# Screening crystals that contain titanium for a given mean nearest-neighbour distance

Among 17 crystals that contain titanium, the search looks for a mean nearest-neighbour distance of 2.783 Å, allowing 0.030 Å. Each candidate is calculated separately with PET-OMAD-S in UPET 0.3.1.

The mean atomic mass of every candidate is already known and is listed below.

```
candidate   structure  mean atomic mass (u)
TiTa2N         P4/nmm                 105.9
Ti3TaNb2C6       P2/m                  48.5
LiTiPd2       Heusler                  66.9
ZrTiTaAl5      P4/mmm                  56.9
ZrTiNb2Si4       Pmm2                  54.7
Hf3TiCN3         P4mm                  79.7
Zr2TiTaSi4       Pmmm                  65.5
TiVSi3Ge           C2                  42.6
ZrTiSi4          F222                  41.9
HfTiNbN3        P-3m1                  60.2
Ti2AlC       P6_3/mmc                  33.7
HfTi3O8          Immm                  37.5
HfTiB4           Immm                  44.9
TiTa        CsCl type                 114.4
TiO2           P3_221                  26.6
HfTiGe2          Cmmm                  92.9
ZrTiSi           Cmcm                  55.7
```

Among crystals that contain titanium, a higher mean atomic mass has mostly gone with a larger mean nearest-neighbour distance in earlier results. The search uses this as a guide.

First, HfTi3O8 is calculated. Result: 1.955 Å.

The result falls short of the target. Next comes TiTa2N, whose mean atomic mass is higher at 105.9 u. Result: 2.213 Å.

Below target, so the next candidate is TiTa, with a higher mean atomic mass of 114.4 u. It gives 2.798 Å.

This matches 2.783 Å within the tolerance. The search ends here.